Among 12 films with (11-20) faces, which one has a surface energy of 1.158 J/m², to within 0.090 J/m²? Candidates are calculated one after the other with PBE in Quantum ESPRESSO 7.5. Earlier calculations provide the mean nearest-neighbour distance for every candidate, as summarised in the following table.

```
candidate          crystal structure    film  mean nearest-neighbour distance (Å)
Hg5Te2Se2S(11-20)                R3m   6.8 Å                                2.662
VNiF(11-20)                      R3m   5.2 Å                                2.093
TiVC2(11-20)                    R-3m   4.5 Å                                2.033
BeCdHgTe3(11-20)                P3m1   8.9 Å                                2.622
Ga5As3P2(11-20)                  R3m   8.0 Å                                2.413
KBiO3(11-20)                    R-3c  12.1 Å                                2.211
VMnBi2(11-20)                  P-3m1   4.2 Å                                2.811
HgGeAsN(11-20)                  P3m1   3.9 Å                                2.014
Mg2ZnCdO4(11-20)                 R3m   6.2 Å                                2.003
WPb2(11-20)                   P6_222  10.2 Å                                2.770
Rh(11-20)                        hcp   6.8 Å                                2.620
K2PdC2(11-20)                  P-3m1  10.4 Å                                2.046
```

Previous calculations on films with (11-20) faces show a tendency for the surface energy to be lower when the mean nearest-neighbour distance is larger. This tendency informs the choice of the next candidate. The first candidate is K2PdC2(11-20), whose surface energy comes out as 0.324 J/m². The value lies below the target. The search therefore moves to Mg2ZnCdO4(11-20), whose mean nearest-neighbour distance of 2.003 Å is smaller, and obtains 1.248 J/m². This is the crystal that was sought, and the search concludes here.